The question addressed here is which of 11 crystals of space group P-6m2 has a bulk modulus of 100 GPa, within 10 GPa. The bulk modulus is calculated for one candidate at a time with SevenNet-0 in SevenNet.

The table below lists the volume per atom of every candidate, taken from earlier calculations.

| candidate | volume per atom (Å³) |
|---|---|
| TaNbCo4 | 12.8 |
| YFeNi3Pt | 14.9 |
| RbHgCO3F | 15.9 |
| LiSc4Pb | 23.5 |
| TaNbCN | 11.4 |
| W3Mo2C5 | 10.5 |
| Ta3W2N5 | 10.7 |
| NbMoSiC | 13.6 |
| Fe2CoPd | 13.3 |
| Co2NiCu | 11.2 |
| Zr3Hf4Al | 22.0 |

For crystals of space group P-6m2, the bulk modulus has been found in most cases to decrease as the volume per atom increases, which informs the selection of the next candidate.

For LiSc4Pb, the first candidate, the bulk modulus is found to be 55 GPa.

As the result is too low, Zr3Hf4Al is chosen next, its volume per atom of 22.0 Å³ being smaller. It produces 99 GPa.

Accordingly, this is the crystal sought, and no further candidates need to be examined.